Here the shortest interatomic distance of HgTe (zinc blende) should come out at 2.805 Å, within 0.001 Å. The unknown is the biaxial strain in the plane normal to [001]. We search for it with PBEsol runs in the unnamed plane-wave code. Calculations can be run at -2.64, -0.86, 0 and +0.53 %, and at no other setting.

Run one, at 0 %, returns 2.819 Å. The result so far is too high. Physics gives a guide here: stretching a crystal usually moves its atoms apart. Following it, we choose −0.86 % and obtain 2.814 Å. A straight line through the last two runs reaches the target at about −2.41 %. The nearest setting available is −2.64 %. It gives 2.805 Å. The target is met at −2.64 %, with 2.805 Å. In total we needed three runs.

The following table gathers the runs just described. The order is that in which they were made.

```
strain (%)  shortest distance (Å)
0                           2.819
−0.86                       2.814
−2.64                       2.805
```